Minimum direct gap across crystals that contain indium: search for a target value

Which of 10 crystals that contain indium has a minimum direct gap of 0.900 eV, within 0.050 eV? The minimum direct gap is calculated with r2SCAN in VASP 6.6.1, one candidate at a time. Listed below is the volume per atom for each candidate, taken from earlier calculations.

```
candidate            volume per atom (Å³)
AlGaIn2AsP3 (Cm)                     23.5
InAlSb2 (P-4m2)                      32.2
Al3InSb2As2 (P-4m2)                  27.5
Sc2AlInO6 (P-6m2)                    11.8
GaIn5P6 (P-4m2)                      24.8
ZnGa2In2CdO8 (Pm)                    12.3
GaIn4P5 (I-4)                        24.5
AlGa4InAs6 (P3m1)                    23.7
AlIn4Sb5 (I-4m2)                     34.0
ScInAg2S4 (P2/m)                     23.2
```

Among crystals that contain indium, earlier results show that a larger volume per atom mostly goes with a smaller minimum direct gap, and the choice follows this. The first candidate is ZnGa2In2CdO8, and its minimum direct gap comes out as 1.411 eV. Too high. Turning to a larger volume per atom, the next candidate is ScInAg2S4 (23.2 Å³), which gives 1.814 eV. Against expectation, ScInAg2S4 lands further from the target. Clearly volume per atom alone does not decide, and the search continues. Since the result exceeds the target, InAlSb2 follows, with a larger volume per atom of 32.2 Å³, and yields 0.928 eV. With a result matching 0.900 eV, this crystal is the one looked for. It took three runs.